Calculations with PBE+D3(BJ) in VASP 6.6.1 are used to find the biaxial strain in the (0001) plane at which TiSnS4 (P-3m1) has a maximum zone-centre phonon frequency without LO shift of 366.9 cm⁻¹, to within 0.9 cm⁻¹. No settings other than 0, +0.8, +1.6 and +2.4 % were considered in the runs.

The first calculation, at 0 %, results in 372.4 cm⁻¹. Since the value at the extreme setting was already too high, the search is limited to the settings on one side. +1.6 % is tried next and gives 360.8 cm⁻¹. From the last two runs, a straight line suggests about +0.76 %. The closest setting available is +0.8 %, which yields 366.5 cm⁻¹. The target is thus met within the tolerance after three runs.

The table below gives every run in the order performed.

| strain (%) | max. phonon at Γ, no LO shift (cm⁻¹) |
|---|---|
| 0 | 372.4 |
| 1.6 | 360.8 |
| 0.8 | 366.5 |